The question is at which pressure the mean nearest-neighbour distance of SrCaHf2O6 (P4/mmm) reaches 2.1842 Å, within 0.0020 Å. Calculations with MACE-MPA-0 in MACE answer it. Calculations are available only at 0, 3, 6 and 12 GPa.

The search starts at 0 GPa. The result is 2.2307 Å. The current value is too high. From physics, pressure usually brings the atoms closer together. The search therefore moves to 6 GPa. This run gives 2.2059 Å.

A linear estimate from the last two runs puts the target near 11.3 GPa. The closest setting that can be used is 12 GPa. The run there gives 2.1845 Å. The result lies within the tolerance. The search took three runs in total.

Here is the complete list of runs described above. They appear in the order in which they were carried out.

<table>
<tr><th>pressure (GPa)</th><th>mean nearest-neighbour distance (Å)</th></tr>
<tr><td>0</td><td>2.2307</td></tr>
<tr><td>6</td><td>2.2059</td></tr>
<tr><td>12</td><td>2.1845</td></tr>
</table>